The aim was to find the share of Ba replaced by Sr for which the volume per atom of BaTe (rock salt) equals 36.0 Å³ to within 0.3 Å³. To this end, PET-OMAD-S calculations were run with UPET 0.3.1. The accessible settings are restricted to 0, 25, 50, 75 and 100 %, and no runs are possible at any other value.

The first run, at 75 %, gave 37.6 Å³. With the value above the target and only one run available, a second point was required. At 25 %, 40.5 Å³ was obtained. The last step went in the wrong direction. The next run was therefore made on the other side, at 100 %, and gave 36.1 Å³. The target of 36.0 Å³ is thus met within the tolerance, and the search is ended after three runs.